### AlAgO2 (R-3m): setting maximum zone-centre vibration frequency by share of Al replaced by Ga

Goal: find the share of Al replaced by Ga at which the maximum zone-centre vibration frequency of AlAgO2 (R-3m) reaches 679 cm⁻¹, within 2 cm⁻¹. Calculations with r2SCAN+D3(BJ) in the unnamed plane-wave code. We can compute at 0, 33.3, 66.7 and 100 %, and at no setting in between.

First run at 66.7 % gives 693 cm⁻¹. Result too high, direction unknown. At 33.3 %: 708 cm⁻¹. Drawing a line through the last two results gives about 98 %. At 100 % the result is 680 cm⁻¹. The target is met within tolerance after three runs. No further runs.